I want to know at which strain along [100] under uniaxial stress the volume per atom of Sr4InAuN2 (Amm2) reaches 24.15 Å³, within 0.02 Å³. I answer this with PBEsol calculations in VASP 6.6.1. The available runs cover 0, +1.2, +2.4 and +3.6 % and nothing in between.

The run at +1.2 % comes out at 24.26 Å³. At this point the value was too high, and it is known that stretching a crystal usually gives it more volume. Following that, I tried 0 %, which gave 24.14 Å³. This result meets the target within the tolerance, and two runs were enough.